# Which strain along [100] under uniaxial stress gives Mg2SeS (P-4m2) the wanted band gap

For Mg2SeS (P-4m2), we vary the strain along [100] under uniaxial stress and calculate the band gap with PBEsol in Quantum ESPRESSO until it meets 2.63 eV, within 0.01 eV. We can run calculations only at -3, -2, -1 and 0 %.

The search begins at -3 %, with a result of 2.57 eV. The first run uses a setting at the end of the available range and gives a value that is too low. Only settings on one side remain, so the next run uses -2 %, which gives 2.62 eV. The result matches the target of 2.63 eV within the tolerance, and the search stops after two runs.